On the maximum zone-centre phonon frequency without LO shift of crystals with the rock-salt structure and the search for a target value

The aim is to find, among 12 crystals with the rock-salt structure, a crystal whose maximum zone-centre phonon frequency without LO shift equals 224 cm⁻¹ to within 10 cm⁻¹. Candidates are evaluated successively by r2SCAN calculations with the unnamed plane-wave code.

The following table gives the volume per atom of the candidates, taken from previous calculations.

<table>
<tr><th>candidate</th><th>volume per atom (Å³)</th></tr>
<tr><td>CaTe</td><td>32.472</td></tr>
<tr><td>ZrB</td><td>14.809</td></tr>
<tr><td>ThN</td><td>17.270</td></tr>
<tr><td>TlCl</td><td>33.326</td></tr>
<tr><td>CaO</td><td>13.777</td></tr>
<tr><td>BaO</td><td>21.300</td></tr>
<tr><td>CaS</td><td>23.097</td></tr>
<tr><td>CaSe</td><td>26.123</td></tr>
<tr><td>GaN</td><td>9.383</td></tr>
<tr><td>InSe</td><td>25.164</td></tr>
<tr><td>SrO</td><td>17.172</td></tr>
<tr><td>MgO</td><td>9.290</td></tr>
</table>

As earlier results for crystals with the rock-salt structure show, candidates whose volume per atom is larger usually have a maximum zone-centre phonon frequency without LO shift that is lower. The search is steered by this trend.

The search starts with ZrB, which gives 423 cm⁻¹. The result being too high, the search proceeds to CaSe, whose volume per atom of 26.123 Å³ is larger. It returns 180 cm⁻¹. A linear estimate places the target at a volume per atom of about 24.074 Å³. Among the candidates still available, CaS (23.097 Å³) lies nearest and returns 229 cm⁻¹. This identifies the crystal sought, and no further candidates need to be examined.